# Determination of the pressure at which SiO2 (P4_12_12) attains a prescribed entropy at 298 K

The pressure at which the entropy at 298 K of SiO2 (P4_12_12) attains 13.55 J/(K·mol of atoms), to within 0.10 J/(K·mol of atoms), is to be determined. For this purpose, calculations are carried out with PBEsol using VASP. The settings open to calculation are restricted to 0, 1.5, 3 and 6 GPa.

The first run, at 0 GPa, gives 15.77 J/(K·mol of atoms). The first run was made at the outermost setting available, and the value it gave lies above the target. Only settings on one side therefore remain, and the next run is made at 3 GPa, which gives 14.34 J/(K·mol of atoms). From a straight line through the two most recent results, the target is expected at about 4.7 GPa. At 6 GPa, the closest setting available, 13.59 J/(K·mol of atoms) is obtained. This value lies within the tolerance of the target, so the search is concluded after three runs.